For AlAs (zinc blende), the biaxial strain in the (110) plane is sought at which the mean nearest-neighbour distance equals 2.401 Å to within 0.002 Å. The runs were made in tblite with GFN1-xTB. For this question, results can be obtained at -1.6, -0.8, 0, +0.8 and +1.6 % only.

A first run was made at −0.8 %, giving 2.405 Å.

Because stretching a crystal usually moves its atoms apart, a value that is too high indicates on which side the next setting should lie. The run is therefore made with −1.6 %. It gives 2.395 Å.

The target of 2.401 Å lies between the results for −1.6 % and −0.8 %, which are neighbouring settings, but neither result is within the tolerance. The closest result, 2.405 Å, is obtained with −0.8 %. A straight line between the two results reaches the target at about −1.12 %.